I am looking for a crystal among 16 crystals that contain molybdenum whose electron mean free path at 300 K is 14.9 nm, within 0.6 nm. Each candidate is calculated in turn with r2SCAN in the unnamed plane-wave code. The following table shows the Fermi velocity of the candidates, as obtained in earlier calculations.

| candidate | structure | mean Fermi velocity (×10⁵ m/s) |
|---|---|---|
| TaMo3 | Fm-3m | 7.2 |
| WMoC2 | P-3m1 | 3.7 |
| CuPtMo2 | Pmm2 | 4.1 |
| VMoSiC | P3m1 | 2.6 |
| TaW2Mo | F-43m | 7.6 |
| Ti2RuMo | P4/mmm | 5.0 |
| Ti2GaMo | P4/mmm | 3.9 |
| Ti2NiMo | Heusler | 3.5 |
| WMoB | P3m1 | 6.1 |
| W2Mo | P-3m1 | 8.4 |
| NbMo | CsCl type | 8.7 |
| PtRhMo2 | Pmm2 | 5.6 |
| TaW2Mo | Heusler | 8.1 |
| TiNbMo2 | F-43m | 5.2 |
| NbAlMo2 | P4/mmm | 3.9 |
| NbMo3 | P4/mmm | 7.4 |

For crystals that contain molybdenum, those whose Fermi velocity is higher have mostly had an electron mean free path at 300 K that is longer as well, according to earlier results. That guides which candidate comes next. The calculation for WMoC2, the first candidate, gives 5.5 nm. Too low, so I pick TaMo3, whose Fermi velocity is higher at 7.2 ×10⁵ m/s. Its result is 14.6 nm. With this, the crystal that meets the target of 14.9 nm is found, and the search ends.